In-plane stress of NaLiNb2O6 (R3) tuned by biaxial strain in the (0001) plane

Aim of this series: the biaxial strain in the (0001) plane giving NaLiNb2O6 (R3) an in-plane stress of -2.646 GPa within 0.300 GPa, found from runs with CHGNet 0.3.0 in the chgnet package. The runs were limited to -2, -1, +1 and +2 %. No other settings were possible.

A first calculation at -1 % gave -1.399 GPa.

The value so far was too high. Since more stretching needs more tensile stress, the next run used -2 %, on the side this pointed to, and gave -2.854 GPa.

The result lay within the tolerance, so the search stopped there.